### Finding the biaxial strain in the (001) plane that gives BeCl2 (Ibam) a target effective hole mass

This search asks at which biaxial strain in the (001) plane the effective hole mass of BeCl2 (Ibam) reaches 3.05 mₑ, within 0.02 mₑ. r2SCAN+D3(BJ) calculations in the unnamed code answer it. The data set contains runs at 0, +1.2, +2.4 and +3.6 % only.

At 0 %, the first calculation yields 2.91 mₑ.
The search opens at the extreme setting, and the result falls short of the target. Settings on one side are all that is left, and the next run, at +2.4 %, yields 3.18 mₑ.
The last two runs, joined by a straight line, point to about +1.2 %. The closest available setting, +1.2 %, gives 3.05 mₑ.
That matches the target of 3.05 mₑ within the tolerance, and the search ends after three runs.